**Finding the pressure at which Ge3Sn3As8 (R-3m) reaches a target mean nearest-neighbour distance**

This search varies the pressure for Ge3Sn3As8 (R-3m) until its mean nearest-neighbour distance comes within 0.001 Å of 2.542 Å. Each run uses r2SCAN+D3(BJ)-ATM in the unnamed code. Runs are possible only at 0, 0.5, 1 and 2 GPa.

Starting at 0 GPa, the calculation returns 2.555 Å. The value so far is too high. Since pressure usually brings the atoms closer together, the next run uses 1 GPa. It gives 2.541 Å.

This lies within the tolerance, so the search ends after two runs. By interpolation between the runs, exactly 2.542 Å would lie near 0.929 GPa.